# Finding the strain along the line at right angles to a shortest lattice vector under uniaxial stress that gives As2S3 (single layer) the wanted band gap

The question here is which strain along the line at right angles to a shortest lattice vector under uniaxial stress gives As2S3 (single layer) a band gap of 2.761 eV, within 0.005 eV, and we settled it with HSE06@PBE calculations in GPAW 26.7.0. Each structure was first relaxed with PBEsol, and these calculations started from the result. Calculations are available only at -2, -1, 0, +1 and +2 %, so the answer is limited to these settings.

The first run, at 0 %, gives 2.781 eV. As the result is too high and the direction is not yet known, a second run at -2 % followed, giving 2.835 eV. By a linear estimate from the last two results the target lies near +0.7 %, so the next run was at +1 %, the closest available, giving 2.758 eV. With this the target of 2.761 eV is met within the tolerance, and the search is complete.